Finding the thickness of a film with (110) faces at which GaP (zinc blende) reaches a target electron affinity

The aim was to find the thickness of a film with (110) faces that brings the electron affinity of GaP (zinc blende) to 4.281 eV, within a tolerance of 0.008 eV, on the basis of PBEsol calculations carried out in VASP. Runs can be carried out only at 3.8, 7.7, 11.5 and 15.4 Å, with no intermediate settings.

The search starts at 15.4 Å with a result of 4.300 eV. With the first run placed at one end of the range of settings and its result too high, all remaining candidates lie on a single side. Among them, 11.5 Å comes next, and it gives 4.281 eV. With 4.281 eV at 11.5 Å, the target of 4.281 eV is reached after two runs.